## Value of the biaxial strain in its plane for a chosen electron affinity in BiSbSe3 (single layer)

Which biaxial strain in its plane gives BiSbSe3 (single layer) an electron affinity of 5.384 eV, within 0.030 eV? Runs with PBEsol in GPAW settle the question. Calculations are available only at the following settings: 0, +1.2, +2.4 and +4.8 %.

Starting at 0 %, the value comes out as 5.031 eV. A value that is too low at an extreme setting leaves one direction open. The search moves to +1.2 %, which gives 5.207 eV.

A straight line through the two latest runs gives about +2.4 %. Rounded to the nearest setting, +2.4 %, the run yields 5.373 eV. The value falls inside the tolerance around the target, 5.384 eV, and the search ends.